# Mean nearest-neighbour distance across crystals that contain selenium

The question is which of 11 crystals that contain selenium has a mean nearest-neighbour distance of 3.06 Å, within 0.03 Å. I calculated the mean nearest-neighbour distance for one candidate at a time, with MACE-MPA-0 in MACE. Below is the mean atomic mass of each candidate, known before the search.

| candidate | mean atomic mass (u) |
|---|---|
| In4CdAs4Se (R3m) | 95.0 |
| In3AgSe2N2 (P-4m2) | 79.8 |
| Zn6CdTe5Se2 (R3m) | 92.9 |
| CoNiSeS (P-6m2) | 57.2 |
| Mg4CdTe4Se (R-3m) | 79.9 |
| Sn4TeSeS2 (C2/m) | 93.2 |
| HgPb3Se4 (R-3m) | 142.3 |
| CdSe (zinc blende) | 95.7 |
| Mn2ZnSe4 (spinel) | 70.2 |
| Ba4Se3S (Pm-3m) | 102.3 |
| La2CoNiSe6 (R-3) | 86.9 |

Earlier results for crystals that contain selenium show that those with a higher mean atomic mass mostly have a larger mean nearest-neighbour distance. I used that to choose among the candidates.

In4CdAs4Se came first. Its mean nearest-neighbour distance is 2.67 Å. The value is too low. Next came HgPb3Se4, with a higher mean atomic mass of 142.3 u. That gives 3.04 Å. That settles it, after two runs in total.